Problem: determine the pressure that gives K2Hg2BiSb (P-6m2) a density of 6.98 g/cm³ ± 0.07 g/cm³. Method: WC, as run in GPAW. For this question, the available settings are 0, 1, 2 and 3 GPa only.

A first calculation at 0 GPa gives 6.36 g/cm³. The current value is too low, and pressure raises the density. Accordingly, 1 GPa is chosen next. It gives 6.75 g/cm³.

A linear estimate gives about 1.6 GPa. The next run uses the nearest available setting, 2 GPa, and yields 7.12 g/cm³. Neither 1 GPa nor 2 GPa gives a result within the tolerance, although these neighbouring settings bracket the target of 6.98 g/cm³. Of the two, 2 GPa is closer, with 7.12 g/cm³. Interpolating linearly between them gives about 1.6 GPa for the target.